What we want is the biaxial strain in its plane at which Sb2Te2Se (single layer) has a film height of 7.13 Å, give or take 0.01 Å. To find it, we run PBE calculations in GPAW 26.7.0. Here the choice is fixed in advance: a run is possible at -0.5, 0, +0.5 and +1 % and at no other setting.

At +0.5 %, the first calculation comes out at 7.06 Å. The result is too low. To find out which way to go, we need a second point, taken at 0 %, and it comes out at 7.10 Å. From a linear estimate based on the last two runs, the target should be near -0.38 %, so the next run is at -0.5 %, the nearest available, giving 7.13 Å. So we are within the tolerance of the target and can stop here.